At what biaxial strain in the (001) plane is the strain normal to the plane of SiGe3 (P-4m2) equal to 2.00 %, within 0.20 %? We answer with PBE runs in CP2K. Runs are possible only at -3, -1.5, +1.5 and +3 %.

Run 1, at -1.5 %, gives 1.05 %. The value is too low. We know that a crystal that is stretched in a plane usually gets thinner across it, so -3 % is the setting to try, and it yields 2.11 %.

This meets the target: at -3 % the value is 2.11 %, after two runs. To hit 2.00 % exactly, interpolation between the runs suggests about -2.84 %.